This section searches for the biaxial strain in the (001) plane that gives SiGeO4 (Cmmm) a minimum direct gap of 5.164 eV, with a tolerance of 0.020 eV. All runs use GLLB-SC, as implemented in GPAW. The structures used here had been relaxed with PBEsol in a previous step. The available settings are limited to 0, +0.8, +1.6 and +2.4 %.

We start at 0 %, which gives 5.372 eV. Settings on only one side remain after the first run, at an extreme setting, returned a value that is too high. Running +1.6 % next gives 5.157 eV. The result lies within the tolerance, so the search stops here.